# Searching among crystals of space group R-3m that contain magnesium for a given bulk modulus

Among 12 crystals of space group R-3m that contain magnesium, we look for one with a bulk modulus of 41 GPa, within 6 GPa. The bulk modulus is calculated with PBEsol in VASP 6.6.1 for one candidate after another. Earlier calculations give the following values of mean nearest-neighbour distance for the candidates.

```
candidate   mean nearest-neighbour distance (Å)
Mg2ZnCdO4                                  2.15
Mg2ZnCdSe4                                 2.71
MgZrN2                                     2.23
Mg2Al3GaO8                                 1.93
Mg                                         3.17
Ca2MgP2O8                                  1.69
Mg2PI                                      2.73
MgPbSe2                                    2.84
Mg3ZnGe2O8                                 1.87
Y2MgB6                                     2.07
MgZnSe2                                    2.67
MgZnO2                                     2.11
```

We let earlier results for crystals of space group R-3m that contain magnesium guide the choice. In those, a larger mean nearest-neighbour distance mostly came with a lower bulk modulus.

1. We begin with MgZrN2, for which the calculation gives 188 GPa.
2. Since we are above the target, we choose a crystal with a larger mean nearest-neighbour distance. Mg, at 3.17 Å, gives 38 GPa.

The search is finished, since this crystal comes close enough to 41 GPa. It took two runs.